Sought: a crystal among 8 crystals of space group P-4m2 that contain oxygen with a density of 9.474 g/cm³, to within 0.200 g/cm³. Calculations use r2SCAN in VASP 6.6.1, one candidate after another. Already available for each candidate is its mean atomic mass, as follows.

| candidate | mean atomic mass (u) |
|---|---|
| ScNbO4 | 33.64 |
| HfVRu2O8 | 46.63 |
| Hf3TiO8 | 59.28 |
| ZrHf3O8 | 62.89 |
| LaNbO4 | 49.30 |
| Hf3NbO8 | 63.03 |
| YNbO4 | 40.97 |
| Cs2K3LiTeO2 | 61.07 |

Earlier results for crystals of space group P-4m2 that contain oxygen link mean atomic mass and density: where the mean atomic mass is higher, the density is mostly higher. This rule guides the search.

First up is Cs2K3LiTeO2, with a result of 3.090 g/cm³. That is too low, so a crystal with a higher mean atomic mass comes next: Hf3NbO8, with 63.03 u. It gives 9.654 g/cm³. It is therefore the crystal that was sought, and no further candidates need checking.